### How to screen films that contain tellurium for a target ionisation energy

This search goes through 9 films that contain tellurium to find one with an ionisation energy of 4.50 eV, within 0.03 eV. The ionisation energy is calculated with RPBE in VASP, one candidate at a time. One detail to keep in mind is that the crystal structures were relaxed with PBE before these calculations were made.

The table below collects the band gap for all candidates, known from earlier calculations.

| candidate | crystal structure | film | band gap (eV) |
|---|---|---|---|
| Pb2TeSe(11-20) | R-3m | 9.0 Å | 1.1 |
| Ge2BiSbTe5(010) | Cm | 12.3 Å | 0.7 |
| CdTe(110) | zinc blende | 11.7 Å | 1.4 |
| Cd2TeSe(11-20) | P3m1 | 4.5 Å | 2.2 |
| PbTe(001) | rock salt | 16.4 Å | 1.0 |
| ZnCdHgTe3(010) | – | 9 Å, Te at the surface | 1.1 |
| Na2Bi2TeS3(010) | Cm | 10.4 Å | 1.0 |
| Zn2Cd2Hg2Te3Se3(010) | – | 9 Å, Se at the surface | 0.9 |
| GeTe(11-20) | R3m | 4.2 Å | 0.6 |

Earlier results for films that contain tellurium show that those with a larger band gap mostly have a higher ionisation energy. We can use this to guide the choice.

Starting with ZnCdHgTe3(010), the calculation yields 5.06 eV.

The value lies above the target. A crystal with a smaller band gap is therefore next: GeTe(11-20), whose band gap is 0.6 eV. It gives 4.50 eV.

That value is close enough to the target of 4.50 eV, and this crystal is the one the search was after. It took two runs.